Which of 12 crystals of space group R-3c reaches a maximum zone-centre phonon frequency without LO shift of 762.6 cm⁻¹, within 20.0 cm⁻¹? We answer this with PET-MAD-S 1.6 in UPET, calculating one candidate at a time.

The table below lists the mean atomic mass of each candidate, which is already known.

```
candidate  mean atomic mass (u)
InF3                         43
ZnCO3                        25
Sr3Mo2O9                     43
WSbAs3                      106
MgGeO3                       29
Au2I3                       155
Al2O3                        20
In2S3                        65
Ga2O3                        37
YAlO3                        33
In2O3                        56
ScBSe3                       59
```

For crystals of space group R-3c, earlier results link a higher mean atomic mass to a lower maximum zone-centre phonon frequency without LO shift in most cases, and the choice of the next candidate follows this trend.

Au2I3 comes first and gives a maximum zone-centre phonon frequency without LO shift of 123.8 cm⁻¹.

To raise the value, the next candidate is In2S3, with a lower mean atomic mass of 65 u. It gives 344.6 cm⁻¹.

The result falls short of the target. We pick Al2O3, with a lower mean atomic mass of 20 u, and obtain 745.0 cm⁻¹.

This is the crystal the search looks for, so the search stops.